From 13 crystals of space group C2/m, a crystal with a volume per atom of 12.82 Å³, within 0.60 Å³, was sought. Each candidate was calculated individually with PBE in VASP.

Known values of the mean atomic mass for all candidates were as follows.

```
candidate    mean atomic mass (u)
FePdSb6                       112
Sr3Mg2Ni8Sn                    64
W2As3                         118
HfTi6N7                        40
In3Ag5O4                       79
TaNb5C2N4                      60
ZrHf2WC4                       85
ZrVC2                          42
Fe3NiAg2Pt6                   134
CrMoB8                         23
TiTaAl6                        49
KAg3Se2                        87
Zr2TaMoC4                      63
```

Candidates were selected using the trend found earlier for crystals of space group C2/m: a higher mean atomic mass mostly came with a larger volume per atom.

The initial candidate, HfTi6N7, gave a volume per atom of 9.94 Å³. As the last result was too low, the search moved to a higher mean atomic mass and took Zr2TaMoC4 (63 u), giving 11.81 Å³. A linear estimate from the two most recent results put the target near a mean atomic mass of 75 u. The closest remaining candidate was In3Ag5O4, with 79 u, which yielded 20.37 Å³. Fitting a straight line to the last two points gave a mean atomic mass of roughly 65 u for the target. The candidate nearest to this, Sr3Mg2Ni8Sn (64 u), gave 18.93 Å³. The search ended without a match. From the results obtained and the rule that guided the search, the mean atomic mass of the wanted crystal was expected to lie between 63 u and 64 u, but none of the untried candidates fell in that range. The closest result was that of Zr2TaMoC4, at 11.81 Å³.